The aim is to determine the biaxial strain in the (0001) plane at which the volume per atom of ZnS (P6_3mc) reaches 20.149 Å³ to within 0.060 Å³. The question is addressed through calculations with PBE in GPAW 26.7.0. Runs were possible at -4.5, -3, -1.5 and 0 % only, and the discussion below is confined to these settings.

Beginning at -3 %, the first run returns 19.294 Å³. At 0 %, the calculation gives 20.132 Å³. This setting was selected because the preceding value was too low and because stretching a crystal usually gives it more volume. The deviation from the target is within the tolerance. The search is accordingly complete after two runs.